### The longitudinal speed of sound of crystals of three elements and the search for a match

Which of 16 crystals of three elements has a longitudinal speed of sound of 4.57 km/s, within 0.10 km/s? We calculate the longitudinal speed of sound for one candidate at a time, with r2SCAN in GPAW 26.7.0.

Earlier calculations give the mean nearest-neighbour distance of each candidate. The table lists them.

```
candidate             mean nearest-neighbour distance (Å)
Cd2TeSe (R3m)                                        2.70
MnGaCo2 (Heusler)                                    2.47
Y3TlC (Pm-3m)                                        2.66
In2SbP (P-4m2)                                       2.65
Ga5InAs6 (P3m1)                                      2.47
YNiSb (half-Heusler)                                 2.74
B2AsP (P-4m2)                                        2.00
LiCrRu2 (Heusler)                                    2.51
Rb2PtCl6 (Fm-3m)                                     2.60
YPdSb (half-Heusler)                                 2.85
Ca3AsBr3 (Pm-3m)                                     2.96
Pb4SeS3 (Pmmm)                                       2.99
LiGa2Ni (Heusler)                                    2.53
MgSiAs2 (I-42d)                                      2.43
AlInAs2 (P3m1)                                       2.51
CdZnS2 (P-4m2)                                       2.39
```

For crystals of three elements, earlier results point one way. When the mean nearest-neighbour distance is larger, the longitudinal speed of sound is mostly lower. That helps decide which candidate to try.

For B2AsP, the first candidate, the longitudinal speed of sound is 9.30 km/s. Too high. YPdSb has a larger mean nearest-neighbour distance, namely 2.85 Å, so it comes next. It gives 4.63 km/s. The result is within the tolerance of the target value. This crystal is the answer.